Finding a crystal with the right elastic constant C12 among crystals that contain oxygen

The question here is which of 12 crystals that contain oxygen has an elastic constant C12 of 117.9 GPa, within 3.0 GPa. We calculate the elastic constant C12 one candidate at a time with PET-OMat-S in UPET 0.3.1.

Here is the volume per atom for each candidate, known from earlier calculations:

| candidate | structure | volume per atom (Å³) |
|---|---|---|
| SrPt2O6 | P-31m | 14.608 |
| ScAlO3 | cubic perovskite | 9.689 |
| Li2NbBiO6 | R3 | 11.572 |
| MgCoO3 | cubic perovskite | 10.047 |
| Zn5CuO6 | P3m1 | 12.305 |
| La2AlRuO6 | R-3 | 11.897 |
| Ca4Bi2O | I4/mmm | 27.027 |
| TiSiO4 | I-4m2 | 10.347 |
| TiCuSn2O6 | R3 | 12.656 |
| Sr2CoIrO6 | I4/m | 12.626 |
| MgCdCu2O4 | R3m | 12.960 |
| MnZnSn2O6 | R3 | 12.265 |

Among crystals that contain oxygen, earlier results show that a larger volume per atom mostly comes with a lower elastic constant C12. This guides which candidate we try next.

We start with TiCuSn2O6, and its elastic constant C12 comes out as 94.0 GPa.

This is below the target. The next crystal is ScAlO3, whose volume per atom of 9.689 Å³ is smaller. It gives 117.6 GPa.

This is the crystal we were looking for, so the search ends here.